In this exercise we ask at which pressure the volume per atom of HfTi2SiO8 (Pmmm) reaches 10.131 Å³, within 0.020 Å³. We answer it with PBEsol calculations in VASP. Only the settings 0, 2.5, 5 and 7.5 GPa are open to us, so we work with these.

As a starting point we take 0 GPa, which gives 10.341 Å³. The current value is too high, and pressure lowers the volume per atom. Both together point to 5 GPa as the next setting. Running it gives 10.131 Å³. The result falls within the tolerance, so the search is finished after two runs.